### A target static permittivity among crystals that contain selenium

The question is which of 15 crystals that contain selenium has a static permittivity of 11.79, within 0.60. I calculated the static permittivity with PBEsol in VASP 6.6.1, one candidate at a time. Here is the minimum direct gap for each candidate, taken from earlier calculations:

| candidate | minimum direct gap (eV) |
|---|---|
| Mg2SeS (P-4m2) | 2.707 |
| Rb2Se (antifluorite) | 2.166 |
| KInSe2 (I4/mcm) | 1.737 |
| Mg2Zn2CdSe5 (I-4m2) | 1.359 |
| BaNa2SiSe4 (I-42m) | 2.171 |
| LaCuSeO (P4/nmm) | 1.439 |
| Al2SeS (Pmn2_1) | 1.765 |
| Al2CdSe4 (I-4) | 2.026 |
| Li6SeS2 (I4/mmm) | 3.292 |
| MgZnSe2 (R3m) | 1.567 |
| Be4SeS3 (P-43m) | 2.436 |
| Mg2ScSe3F (P-6m2) | 1.500 |
| MgZn3Se4 (I-42m) | 1.517 |
| Ca2TeSe (R3m) | 2.531 |
| MgSe2 (Pa-3) | 1.746 |

Among crystals that contain selenium, the earlier data show minimum direct gap and static permittivity mostly moving in opposite directions: a larger minimum direct gap usually means a lower static permittivity. The choice of candidates follows that.

First up: Li6SeS2, with a static permittivity of 7.59. That's below the target. Next is Mg2SeS, whose minimum direct gap is smaller at 2.707 eV, and it gives 6.97. Mg2SeS went in the opposite direction to what the minimum direct gap suggested, so the minimum direct gap is only a rough guide. Since the result is below the target, I picked a crystal with a smaller minimum direct gap, BaNa2SiSe4 with 2.171 eV, and got 11.40. It's within the tolerance, so this is the one. Total: three runs.